Using PBE in the unnamed plane-wave code, we calculate the maximum zone-centre phonon frequency without LO shift of 10 crystals of space group R3 one by one until a value of 621.58 cm⁻¹, within 10.00 cm⁻¹, is found. The table below lists the bulk modulus of the candidates, as obtained in earlier calculations.

```
candidate  bulk modulus (GPa)
Ti2AlCuO6                 186
Li3SI                      26
HfZnFe2O6                 162
La2ScAlO6                 122
Ge3Sn3As8                  35
LuAl2GaO6                 183
Ge3Sn3P8                   44
Y2Sc3GaN6                 131
Ge3Sn3N8                  122
MgCdSn2O6                 131
```

In crystals of space group R3, as earlier results show, those with a higher bulk modulus mostly also have a higher maximum zone-centre phonon frequency without LO shift. The search is directed accordingly.

For MgCdSn2O6, the first candidate, the maximum zone-centre phonon frequency without LO shift comes out as 588.46 cm⁻¹.

This is too low, so a crystal with a higher bulk modulus comes next: HfZnFe2O6, whose bulk modulus is 162 GPa. It gives 626.94 cm⁻¹.

With this result, the crystal sought has been found, after two runs in total.